We look for the biaxial strain in the (001) plane at which the mean nearest-neighbour distance of FePt (P4/mmm) reaches 2.6432 Å, within 0.0005 Å, and answer this with MEAM calculations in LAMMPS. We restrict the search to 0, +0.5, +1 and +1.5 %, since the setup allows runs at these settings only.

We start at 0 % and get 2.6464 Å.
At the outermost setting the first run gives a value that is too high. The remaining candidates all lie on one side, and the next run, with +1 %, gives 2.6393 Å.
The last two runs define a straight line that meets the target at roughly +0.45 %. We take +0.5 %, the nearest available setting, and obtain 2.6429 Å.
This is within the tolerance, so the search ends.